A sequence of runs with SevenNet-0+D3(BJ) in SevenNet 0.13.0 is carried out to identify the biaxial strain in the (100) plane at which the volume per atom of MgSiN2 (Pna2_1) equals 10.224 Å³ within 0.020 Å³. The settings considered here are restricted to -3, -2, -1 and 0 %.

A first calculation at 0 % gives 10.587 Å³.

It is known that stretching a crystal usually gives it more volume. With the current value too high, the calculation was therefore repeated at −1 %, which yielded 10.461 Å³.

From a straight line through the two most recent results, the target is expected at about −2.9 %. The run is made at −3 %, the nearest available setting, and gives 10.216 Å³.

With this value, the target of 10.224 Å³ is met within the tolerance, so the search was ended after three runs.